**Setting the volume per atom of CuAgBr2 (R3m) by strain along [0001] under uniaxial stress**

At which strain along [0001] under uniaxial stress does the volume per atom of CuAgBr2 (R3m) reach 27.78 Å³, within 0.01 Å³? GFN1-xTB calculations in tblite answer this. Calculations are available only at 0, +0.75, +1.5 and +2.25 %.

Starting at 0 %, the value is 27.72 Å³. The value so far is too low. Since stretching a crystal usually gives it more volume, the next run uses +1.5 %, which gives 27.78 Å³. This is within the tolerance, so the search ends.